# Finding the pressure at which Y2TaNbO8 (Immm) reaches a target lattice parameter b

Which pressure gives Y2TaNbO8 (Immm) a lattice parameter b of 6.8739 Å, within 0.0100 Å? Runs with PET-OMat-S in UPET 0.3.1 are carried out until this is settled. The setup permits calculations at 0, 5, 10 and 20 GPa, and no other values can be chosen.

A first calculation is made at 0 GPa. The result is 6.9652 Å. It is known that pressure usually shortens the lattice parameters. With the present value too high, the search therefore continues with 10 GPa, and the result is 6.8534 Å. Between 0 GPa and 10 GPa the value passes the target. The setting 5 GPa in this interval is tried next and yields 6.9075 Å. The results for the neighbouring settings 5 GPa and 10 GPa enclose the target of 6.8739 Å, but both miss the tolerance. Of the two, 10 GPa is closer, at 6.8534 Å. A linear fit between them suggests that the target would be met at about 8.1 GPa.